An ionisation energy of 6.30 eV, within 0.04 eV, was sought among 11 single layers by calculating one candidate at a time with PBEsol in the unnamed code. Earlier calculations have provided the band gap for each candidate. These values are given below.

```
candidate,band gap (eV)
Y2Sb4Te9,1.00
InSe,1.64
GaS,2.46
ZrPtSnSe6,0.69
Ge2BrN,0.83
Bi2Sb4Te6Se3,0.55
Bi2Sb2Te2SeS3,1.03
Ga6Te4SeS,1.62
Sc2SnTe4,0.46
TiS3,0.22
Bi5SbSe9,0.65
```

For single layers, earlier results indicate that the ionisation energy is mostly higher where the band gap is larger. This was taken into account when the candidates were chosen.

1. A value of 5.39 eV was obtained for the first candidate, TiS3.
2. As the value fell short of the target, Ga6Te4SeS, whose band gap is larger at 1.62 eV, was calculated next and gave 5.23 eV.
3. For Ga6Te4SeS, the value departed from the target, showing that the band gap is not all that matters. The search went on. A crystal with a larger band gap was needed after this low value, and GaS, at 2.46 eV, was calculated, giving 6.27 eV.

Since the result corresponds to the target of 6.30 eV, this crystal was taken as the one sought.